### Finding the number of layers at which MoSe2 (P6_3/mmc) reaches a set electron affinity

This search looks for the number of layers that gives MoSe2 (P6_3/mmc) an electron affinity of 4.143 eV, within 0.010 eV. All runs use rVV10 in the unnamed plane-wave code. The available settings are 1, 2, 3 and 4 layers. No others can be run.

Starting point: 1 layer. Result: 4.058 eV. An extreme setting was used for the first run. The value it gave was too low. The search can only move one way from there. 2 layers came next. It gave 4.141 eV. The value is within the tolerance. The target was 4.143 eV. Runs made: two runs.